This problem asks for the pressure that brings the lattice parameter a of GaAs (NiAs type) to 3.663 Å, within 0.009 Å. Each run is a GFN1-xTB calculation in tblite 0.8.0. Calculations can be carried out only at the following settings: 0, 4, 8 and 12 GPa.

The search begins at 0 GPa, where the result is 3.733 Å. It is known that pressure usually shortens the lattice parameters. As the value so far is too high, the next setting lies on the side this indicates, and the run at 4 GPa gives 3.657 Å.

This result is acceptable within the tolerance, which ends the search. Interpolated between the runs, the value 3.663 Å itself lies at about 3.68 GPa.